## Finding the pressure at which MoSnS4 (Cmmm) reaches the wanted lattice parameter b

This report tracks a search for the pressure that brings the lattice parameter b of MoSnS4 (Cmmm) to 8.0668 Å within 0.0050 Å, using PBEsol in VASP. At present, runs can be done only at 0, 1, 2 and 3 GPa.

We start at 3 GPa and obtain 7.9730 Å.

So far the result is too low, and pressure usually shortens the lattice parameters. The search therefore moves to 1 GPa, giving 8.0335 Å.

A straight line through the last two runs reaches the target at about -0.1 GPa. The nearest available setting, 0 GPa, gives 8.0659 Å.

The result meets the target of 8.0668 Å within tolerance, and the search is complete.